Search over biaxial strain in the (11-20) plane for the volume per atom of TaSi5C6 (P3m1)

This section finds, by PBEsol calculations in VASP 6.6.1, the biaxial strain in the (11-20) plane at which the volume per atom of TaSi5C6 (P3m1) comes within 0.020 Å³ of 10.570 Å³. Calculations are available only at -2.4, -1.6, -0.8 and 0 %.

The first run, at −1.6 %, gives 10.697 Å³.

It is known that stretching a crystal usually gives it more volume. As the value so far is too high, the search continued with −2.4 %. The result was 10.570 Å³.

This satisfies the tolerance for the target value 10.570 Å³, and the search ends after two runs.